For ZnCdTeSe (R3m), the biaxial strain in the (10-10) plane is varied until the calculated maximum zone-centre phonon frequency without LO shift equals 201.67 cm⁻¹ within 0.90 cm⁻¹. All runs use PBE in GPAW. Calculations are available only at the settings -3.6, -2.4, -1.2 and 0 %.

Starting at 0 %, the calculation produces 195.11 cm⁻¹. The result of the first run, made at an end of the range, is too low. Only settings on one side are left, and -1.2 % comes next, giving 201.14 cm⁻¹. This meets the target of 201.67 cm⁻¹ within the tolerance, and the search concludes after two runs.